The target is a Debye temperature of 833.39 K for Si2N2O (Cmc2_1), within 20.00 K. To find the share of Si replaced by Ge that gives it, runs with MACE-MPA-0 in MACE 0.3.16 were made. Runs are restricted to 0, 25, 50, 75 and 100 %, and no intermediate settings can be computed.

The first run, at 50 %, gives 605.66 K. With the value below the target and only one run so far, a second run at 0 % is needed. It yields 836.07 K. This lies within the tolerance, and the search ends here. By interpolation, the value of exactly 833.39 K corresponds to about 0.6 %.